### Selection among crystals of space group P3m1 by minimum direct gap

Which of 12 crystals of space group P3m1 has a minimum direct gap of 4.8 eV, within 0.1 eV, is determined by calculating the minimum direct gap of one candidate at a time with PBE0@PBE in GPAW. Geometries were taken from a prior relaxation with PBE. The following table lists the mean atomic mass, already known, for each candidate.

```
candidate,mean atomic mass (u)
Be3HgSeS3,50
Al3As2P,44
Si5GeC6,24
Si5Sn,43
LiYSeO,48
CdHgS2,94
MgZnSe2,62
LiYSO,36
Zn5CdSe6,76
SiC2,17
AlGa3P4,45
LiYTeO,60
```

Earlier results for crystals of space group P3m1 show that those with a higher mean atomic mass mostly have a smaller minimum direct gap. This guides the choice of candidates. Si5Sn is calculated first. Its minimum direct gap is 1.6 eV. This is below the target, so a crystal with a lower mean atomic mass is taken next: SiC2, with a mean atomic mass of 17 u. It gives 4.8 eV. With this result the target of 4.8 eV is met within the tolerance, and the search among the crystals ends here.